**A wanted band gap for HfSiC2 (P3m1): finding the right biaxial strain in the (0001) plane**

The task is to find the biaxial strain in the (0001) plane at which HfSiC2 (P3m1) has a band gap of 0.75 eV, within 0.01 eV. For this, calculations are made with PW91 in GPAW 26.7.0. The crystal structures used here had been relaxed beforehand with a different method, PBE. For this question, the settings at which runs can be carried out are -3, -1.5, 0, +1.5 and +3 %, and no others.

A value of 0.81 eV is found in the first run, which is made at +3 %. The search was started at an extreme setting, and the result came out too high. Only one direction is left open. With +1.5 %, the next run yields 0.80 eV. The target has not yet been reached, although the last step went the right way. A run further on, at 0 %, gives 0.77 eV. From the last two runs, a straight line gives about -1.0 % for the target. The closest available setting, -1.5 %, is chosen, and 0.75 eV is found. The target is therefore met within the tolerance, and the search ends here after four runs.